## Tuning the mean nearest-neighbour distance of TiTa2NbO8 (Immm) by strain along [100] under uniaxial stress

For TiTa2NbO8 (Immm), we look for the strain along [100] under uniaxial stress that gives a mean nearest-neighbour distance of 2.0112 Å within 0.0004 Å, using r2SCAN calculations in VASP. We restrict the calculations to the settings 0, +1, +2 and +3 %, since the setup admits no others.

At 0 %, the first calculation yields 2.0085 Å. The current value is too low. Since stretching a crystal usually moves its atoms apart, the search moves to +1 %, which gives 2.0115 Å. The value falls within the tolerance. We stop the search.